We search 16 crystals of three elements for a volume per atom of 22.425 Å³, within 0.500 Å³. The calculations use r2SCAN+D3(BJ) in VASP 6.6.1. One candidate is done at a time.

For each candidate the mean atomic mass is available in advance:

```
candidate  structure  mean atomic mass (u)
ZrSn3S8           Cm                    59
NbMoS4         P-3m1                    53
HfSn3Se8       P-3m1                    97
K2GeF6         P-3m1                    29
GaInS3      P6_3/mmc                    56
Si3GeO8           P3                    24
MgIn2S4       P6_3mc                    55
MnC2O6        P2_1/c                    19
Ga2SeS         P-6m2                    63
Cd2SeO         P-4m2                    80
NbSi2Bi       P6_3mc                    90
VW3S8           Pmm2                    72
GaTlS2          P3m1                    85
InAlSb2        P-4m2                    96
HfTi3Se8       P-3m1                    79
W2Se3S            Pm                   106
```

For crystals of three elements, a higher mean atomic mass mostly goes with a larger volume per atom. We use this to pick the next candidate.

MnC2O6 is calculated first. It gives 13.334 Å³. The result is below the target. So the next pick is VW3S8, with a higher mean atomic mass of 72 u. It gives 17.694 Å³. Too low. Next comes a crystal with a higher mean atomic mass, HfSn3Se8 (97 u). Result: 26.139 Å³. From the last two results, a straight line gives a mean atomic mass of about 86 u. The candidate GaTlS2, at 85 u, is nearest. It gives 24.077 Å³. The last two results define a straight line. It meets the target near a mean atomic mass of 75 u. Closest left: HfTi3Se8, at 79 u, giving 22.628 Å³. This is the crystal that was sought.